**Identifying, among crystals that contain iron, a crystal with a given net spin moment per atom outside the frozen 4f shells**

Which of 10 crystals that contain iron comes to a net spin moment per atom outside the frozen 4f shells of 0.4 μB, within 0.1 μB, was determined through successive PBE calculations in VASP, one candidate per run.

The volume per atom of each candidate is known from earlier calculations and is listed in the following table.

| candidate | volume per atom (Å³) |
|---|---|
| Nd9FeMo4 (P6_3/mmc) | 26.22 |
| TmAl7Fe5 (Imm2) | 14.31 |
| PrFe4Bi12 (Immm) | 26.62 |
| Tm12Mg2V2Fe (I4/mmm) | 26.53 |
| Tb2Zn2Fe5 (R-3m) | 15.89 |
| Dy2ScFe2 (P4/mbm) | 21.06 |
| SmTiFe11 (Imm2) | 13.15 |
| Ho4FeAs (P4/mcc) | 24.32 |
| SmEr3Fe8As8 (P4/mmm) | 15.82 |
| TbAl4Fe8 (I4/mmm) | 13.71 |

The choice was guided by earlier results for crystals that contain iron, in which a larger volume per atom usually accompanied a smaller net spin moment per atom outside the frozen 4f shells. The initial candidate, Tm12Mg2V2Fe, has a calculated net spin moment per atom outside the frozen 4f shells of 0.0 μB. The result lies below the target, and the search moves to a smaller volume per atom. For Dy2ScFe2 (21.06 Å³) the calculation yields 0.4 μB. This crystal is therefore the one that was sought, and the search ended there.